Finding the biaxial strain in the (111) plane that gives RuO4 (P-43n) a chosen strain normal to the plane

At which biaxial strain in the (111) plane does the strain normal to the plane of RuO4 (P-43n) come to 2.6 %, within 0.2 %? The following runs with PET-MAD-S 1.6+D3(BJ) in UPET 0.3.1 settle this. The workflow can run calculations only at -2.4, -1.2, +1.2 and +2.4 %.

Our first setting is -1.2 %. The result is 1.3 %. So far the result is too low, and a crystal that is stretched in a plane usually gets thinner across it. The search therefore moves to -2.4 %, on the side that corrects this, and obtains 2.5 %. The result is within the tolerance, which ends the search.